# Target transverse strain for ScTe (NiAs type): a search over strain along [0001] under uniaxial stress

At which strain along [0001] under uniaxial stress does the transverse strain of ScTe (NiAs type) reach -1.06 %, within 0.10 %? I answer this with PBEsol calculations in Quantum ESPRESSO. Runs are available at -2.4, -1.2, +1.2 and +2.4 % and at no other settings.

Run one, at -2.4 %: 1.16 %.

My current result is too high, and a crystal that is stretched in one direction usually shrinks across it. I therefore chose +1.2 % and obtained -0.53 %.

A linear estimate from the two latest runs gives about +2.3 %. The closest setting I can use is +2.4 %. It gives -1.06 %.

It matches the target of -1.06 % within the tolerance. Search complete.